In this example we ask at which biaxial strain in the (001) plane the density of Rb2NiF6 (Fm-3m) reaches 3.791 g/cm³, within 0.008 g/cm³. We answer the question with calculations using PBEsol in VASP 6.6.1. It should be kept in mind that runs are possible at 0, +1, +2 and +3 % and at no other settings.

A first calculation is made at 0 %. The result is 3.857 g/cm³. Our result is too high, and we use what is known to decide the next step. As stretching a crystal usually lowers its density, the appropriate setting is +2 %. With it we obtain 3.774 g/cm³.

Since the results at 0 % and +2 % enclose the target, the next run is at +1 %, between the two. The result is 3.814 g/cm³. At this stage we have tried the neighbouring settings +1 % and +2 %. The target of 3.791 g/cm³ lies between their results, but neither falls within the tolerance, so the search stops here. The nearest result belongs to +2 % and equals 3.774 g/cm³. A linear estimate places the target at roughly +1.6 %.

To close this part, the runs are shown once more in a single table, in the order in which they were done.

\begin{tabular}{lr}
\hline
strain (\%) & density (g/cm³) \\
\hline
0 & 3.857 \\
2 & 3.774 \\
1 & 3.814 \\
\hline
\end{tabular}